The task is to find, among 14 crystals of space group Amm2, a crystal whose density is 10.99 g/cm³, within 0.30 g/cm³. Each candidate is calculated in turn with PBE as implemented in VASP.

As a guide, the known values of the mean atomic mass are listed below for each candidate.

```
candidate,mean atomic mass (u)
Y4Mg2Ni2CuAg,69.30
SiGe4Sn3,84.34
ZrTiGe2,71.09
ZrHfCo4SiGe3,75.14
In3B5C,45.61
Y2Fe5Ni5,62.54
GeSnO3,47.87
Zn2CdSnO4,53.23
In4AsN3,72.03
Zn3GaPt3Sn,121.23
ZrTi3S6O2,38.27
W2MoSiC2,85.96
MgCd3Se4,84.68
Cu3AgAu2Sn2,116.23
```

In crystals of space group Amm2, as earlier results show, those with a higher mean atomic mass mostly also have a higher density. The search is directed accordingly.

A first calculation for ZrTi3S6O2 yields 3.50 g/cm³. This is too low, so a crystal with a higher mean atomic mass comes next: Cu3AgAu2Sn2, whose mean atomic mass is 116.23 u. It gives 11.12 g/cm³. This value agrees with the target of 10.99 g/cm³ within the tolerance, so this crystal is the one looked for.